The aim is to find which of 13 crystals that contain silicon has a mean nearest-neighbour distance of 1.78 Å to within 0.03 Å. Candidates are taken one at a time and calculated with PBE in Quantum ESPRESSO. For every candidate we already know the mean atomic mass, as listed below.

```
candidate           mean atomic mass (u)
Si3C (R3)                          24.07
TiPtSi2 (Pmn2_1)                   74.78
MoSi2 (P6_222)                     50.71
Mo5Si3 (P6_3/mcm)                  70.50
SiC (R3m)                          20.05
W3Si4Ge2 (Cm)                      89.90
SiPbC2 (P-4m2)                     64.83
ZrHfCu2Si4 (P4mm)                  63.64
MgZnSiGeO6 (R3)                    28.64
BaAlSi (P-6m2)                     64.13
Si3Ge3N8 (R3)                      29.59
SiGeO4 (I4_1md)                    27.45
ZnCu2SiTe4 (I-42m)                 91.37
```

In crystals that contain silicon, as earlier results show, the mean nearest-neighbour distance is mostly larger when the mean atomic mass is higher. This served as our guide in the search. For TiPtSi2, the first candidate, the calculated mean nearest-neighbour distance is 2.53 Å. Too high, so we move to a lower mean atomic mass. The candidate SiGeO4 has 27.45 u and gives 1.80 Å. This crystal is the one the search was after. Finding it took two runs in total.